Which of 12 crystals that contain magnesium has a minimum direct gap of 1.33 eV, within 0.05 eV? We answer this one candidate at a time. Each calculation uses PBEsol+D3(BJ) in GPAW. All structures had been relaxed with PBEsol before this step.

The following table shows the mean atomic mass for each candidate. These values are known in advance.

| candidate | mean atomic mass (u) |
|---|---|
| MgZnS2 (R3m) | 38.5 |
| MgZn2S3 (P3m1) | 41.9 |
| Mg2Zn2SeS3 (P3m1) | 44.3 |
| MgZnSe2 (R3m) | 61.9 |
| Mg2CdHgTe4 (Cm) | 109.0 |
| MgZn2CdTe4 (Cm) | 97.2 |
| MgZn2CdS4 (P3m1) | 49.5 |
| MgZnCdTe3 (P3m1) | 97.5 |
| Li6MgF8 (Fm-3m) | 14.5 |
| MgZn2Se3 (P3m1) | 65.3 |
| MgZnCdO3 (Cm) | 41.7 |
| Mg4TeSe3 (Cm) | 57.7 |

The choice rests on earlier results for crystals that contain magnesium. There, a higher mean atomic mass mostly comes with a smaller minimum direct gap. We start with MgZn2S3. The result is 2.23 eV. Too high. The next candidate needs a higher mean atomic mass. We take Mg4TeSe3, at 57.7 u. The result is 1.91 eV. The linear estimate from the last two results is a mean atomic mass of about 86.3 u. The closest remaining candidate is MgZn2CdTe4, with 97.2 u. Its result is 1.18 eV. The value falls short of the target. We pick a lower mean atomic mass. MgZn2Se3 has 65.3 u and yields 1.44 eV. The search is complete, with no crystal found. The bounds on the mean atomic mass are 65.3 u and 97.2 u. They come from the results so far together with the guiding rule. Every untried candidate lies outside them. The closest result belongs to MgZn2Se3, at 1.44 eV.